So here's the problem: of 10 films with (101) faces that contain ruthenium, which one has a work function of 3.47 eV, to within 0.04 eV? We'll compute the work function one candidate at a time, with PBEsol in the unnamed code.

From earlier calculations, we already know the mean nearest-neighbour distance of each candidate:

```
candidate         crystal structure                     film  mean nearest-neighbour distance (Å)
Al3CuRu2(101)                P4/mmm                   11.4 Å                                2.496
Hf2Nb6Ru(101)                     –   9 Å, Hf at the surface                                2.713
Al5Co4Ru(101)                     –  11 Å, Al at the surface                                2.429
Zr2Nb6Ru(101)                     –   9 Å, Zr at the surface                                2.713
Al5CoRu4(101)                P4/mmm                   11.6 Å                                2.493
NiRuSi4(101)                 P4/mmm                    6.4 Å                                2.307
Ti4AlRu5(101)                P4/mmm                    8.9 Å                                2.480
Ti5Ru4W(101)                 P4/mmm                    9.0 Å                                2.539
Ta2Nb6Ru(101)                     –   9 Å, Ta at the surface                                2.648
Al9Co8Ru2Ge(101)                  –  11 Å, Ge at the surface                                2.431
```

Among films with (101) faces that contain ruthenium, a larger mean nearest-neighbour distance has mostly gone with a smaller work function in earlier results, so we can use the mean nearest-neighbour distance as a guide.

First we calculate NiRuSi4(101). The result is 5.06 eV. Too high. We go to a larger mean nearest-neighbour distance and take Hf2Nb6Ru(101), whose mean nearest-neighbour distance is 2.713 Å. That gives 3.49 eV. So this crystal is the match, and the search ends after two runs.